This search uses PET-OMAD-S in UPET to find the pressure at which Ta3VO10 (Pm) reaches a mean nearest-neighbour distance of 1.840 Å within 0.001 Å. The calculations can only be run at the following settings: 0, 2.5, 5 and 10 GPa.

The first run, at 0 GPa, gives 1.854 Å. The result so far is too high. Since pressure usually brings the atoms closer together, the next setting should lie on the side that corrects this, so we ran 5 GPa, which gave 1.849 Å. We moved in the right direction but stopped short of the target. Going on to 10 GPa gives 1.840 Å. That is close enough to the target of 1.840 Å, and no further runs were needed. In total the search took three runs.